Pressure needed for the target band gap of AlN (wurtzite)

We look for the pressure at which AlN (wurtzite) has a band gap of 4.38 eV, within 0.02 eV. All runs use PBE+D3(BJ) in PySCF. Structures come from an earlier relaxation with PBE. Runs are possible only at 0, 3, 6, 9 and 12 GPa.

At 0 GPa, the first run gives 4.13 eV. Result of the first run: too low, at the end of the range of settings. The search therefore continues on the one remaining side, with 6 GPa, which gives 4.39 eV.

4.39 eV at 6 GPa meets the target of 4.38 eV. Total: two runs. Between the runs, linear interpolation places exactly 4.38 eV at about 5.77 GPa.